The task is to find the biaxial strain in the (11-20) plane at which the band gap of GaN (wurtzite) reaches 1.489 eV, within 0.050 eV. This is answered by calculations with PBEsol in VASP 6.6.1. Runs are possible at -1.5, 0, +1.5 and +3 %, and at no intermediate or other setting.

The initial calculation at 0 % yields 1.901 eV.

As the value exceeds the target and one point gives no direction, a second calculation is carried out at +3 %. It yields 1.369 eV.

The target falls between the values obtained at 0 % and at +3 %. A run at +1.5 %, between these settings, gives 1.641 eV.

The search ends without a setting that reaches 1.489 eV within the tolerance. Between the neighbouring settings +1.5 % and +3 % the target is crossed, but neither result is close enough. Of the two, +3 % comes closest with 1.369 eV. Interpolating linearly gives about +2.3 %.